Among 15 crystals that contain lead we look for a crystal whose minimum direct gap is 1.03 eV to within 0.10 eV. Each candidate is calculated separately with PBEsol, using GPAW 26.7.0. Structural relaxation preceded the calculations and was done with PBE.

For all candidates the mean atomic mass is known in advance:

| candidate | mean atomic mass (u) |
|---|---|
| ZnHgPb6Se8 (P2/m) | 134 |
| Ta2PbO6 (R3) | 74 |
| Zr3Sn2Pb5O15 (R3m) | 71 |
| SnPb4Te4Se (Imm2) | 154 |
| Si2PbN4 (Pm) | 46 |
| Pb4SeS3 (Pm-3m) | 125 |
| Cs2SnPbBr6 (P4/mmm) | 107 |
| SnPbB2O6 (R-3) | 44 |
| Pb2SeS (P-4m2) | 131 |
| Cs2PbCl6 (Fm-3m) | 76 |
| Cs2SnPbI6 (P4/mmm) | 135 |
| CsLiPb2Cl6 (P4/mmm) | 77 |
| ZnPb2Se2S (Cm) | 112 |
| Cs2SnPbCl6 (P4/mmm) | 80 |
| ScTaPd2Pb2 (R3m) | 142 |

For crystals that contain lead, earlier results suggest that a higher mean atomic mass usually comes with a smaller minimum direct gap, so the choice follows that trend.

The search begins with Cs2SnPbCl6, and the result is 1.32 eV. This is too high, so a crystal with a higher mean atomic mass is taken next: Cs2SnPbBr6, with 107 u. It gives 0.98 eV. Since this value is within the tolerance of the target, the crystal is the one sought, found after two runs.